I searched for the thickness of a film with (001) faces at which the surface energy of Ti2N (rutile) comes to 2.682 J/m², with a tolerance of 0.001 J/m², running PBE in the unnamed plane-wave code. Keep in mind that I can only compute at 4.6, 6.1, 7.6 and 9.1 Å.

My first run was at 6.1 Å, which gives 2.643 J/m². That is too low, and one run doesn't tell me which way to go, so I made a second run at 4.6 Å. It gives 2.591 J/m². That moves the value the wrong way, so I went to 7.6 Å instead. The result is 2.682 J/m². This is close enough to 2.682 J/m², so no further runs were needed.